This search covers 12 crystals of three elements. The aim is a maximum zone-centre phonon frequency without LO shift of 1044.6 cm⁻¹, within 40.0 cm⁻¹, calculated with PBE+D3(BJ) in Quantum ESPRESSO, one crystal after another. Each candidate comes with a known mean atomic mass, as follows:

| candidate | structure | mean atomic mass (u) |
|---|---|---|
| LiAsO2 | P4mm | 28 |
| GePbAs2 | R3m | 107 |
| CsClO4 | F-43m | 39 |
| RbCdBr3 | cubic perovskite | 88 |
| RbPbBr3 | cubic perovskite | 106 |
| Ga2SeS | P6_3mc | 63 |
| Cd2AsI | P3m1 | 107 |
| RbClO4 | F-43m | 31 |
| NaBiO2 | P4mm | 66 |
| RbGeBr3 | cubic perovskite | 80 |
| MgH2O2 | P-3m1 | 12 |
| LiInBr4 | Cmmm | 74 |

The choice follows a trend from earlier results: in crystals of three elements, the mean atomic mass and maximum zone-centre phonon frequency without LO shift mostly move in opposite directions, so a higher mean atomic mass points to a lower maximum zone-centre phonon frequency without LO shift.

Starting candidate RbGeBr3. Result: 81.3 cm⁻¹. The result lies below the target. Next is CsClO4, whose mean atomic mass is lower (39 u), and it yields 1047.1 cm⁻¹. The result meets the target of 1044.6 cm⁻¹, so this crystal is the answer.